**Screening crystals of space group R32 by their longitudinal speed of sound**

This section shows how to search a set of 13 crystals of space group R32 for a longitudinal speed of sound of 7.64 km/s, within 0.10 km/s. The longitudinal speed of sound of each candidate is calculated in turn with SevenNet-l3i5 in SevenNet. To guide the search we use the mean atomic mass, which is known for each candidate and shown in the following table.

| candidate | mean atomic mass (u) |
|---|---|
| VMo2N3 | 47 |
| AlInO3 | 38 |
| Mo3AsP2 | 71 |
| Ta2VN3 | 76 |
| Sc4S3O3 | 32 |
| ZnSiO3 | 28 |
| Nb3Ga2W3 | 121 |
| AlInSe3 | 76 |
| LiTa2AgO6 | 57 |
| La3AlO6 | 54 |
| VW2N3 | 77 |
| Sc4Se3O3 | 46 |
| Mo3As2P | 78 |

Among crystals of space group R32, a higher mean atomic mass has mostly gone together with a lower longitudinal speed of sound in earlier results. This helps us decide which candidate to try next.

To begin with, we calculate AlInSe3 and find a longitudinal speed of sound of 4.11 km/s.

Because this is too low, the next run is for Sc4S3O3, a crystal with a lower mean atomic mass (32 u). It yields 6.70 km/s.

This is too low, so we next choose a crystal with a lower mean atomic mass: ZnSiO3, whose mean atomic mass is 28 u. It gives 7.63 km/s.

Since the value lies within the tolerance, this is the crystal we set out to find. In total the search required three runs.